Which of 9 crystals of space group I4/m has a band gap of 0.9 eV, within 0.1 eV? To answer this, we calculate the band gap with PBEsol in GPAW, one candidate at a time. The crystal structures were relaxed beforehand with r2SCAN, a different method from the one used for these values. We start from the mean atomic mass, which is known for all candidates. It is listed here:

```
candidate	mean atomic mass (u)
Hf5P4C	103
NbPb2BiO6	81
In2TeS4	69
TiAu4	167
Tl2TeS4	95
Sr2CuTeO6	46
Hf5CN4	96
Ba2NbBiO6	67
Sr2ZrSnO6	48
```

The choice is guided by earlier results for crystals of space group I4/m. In these, a higher mean atomic mass mostly comes with a smaller band gap. For the first candidate, Hf5CN4, the band gap is 0.0 eV. As the value falls short of the target, a crystal with a lower mean atomic mass is chosen next. This is In2TeS4, at 69 u, and the result is 1.3 eV. A straight line through the last two results puts the target at a mean atomic mass of about 77 u. Of the remaining candidates, NbPb2BiO6 comes nearest, with 81 u, and gives 1.2 eV. This is above the target. A higher mean atomic mass should help. Tl2TeS4 has a mean atomic mass of 95 u, and its result is 0.8 eV. This crystal therefore meets the target, and the search stops after four runs.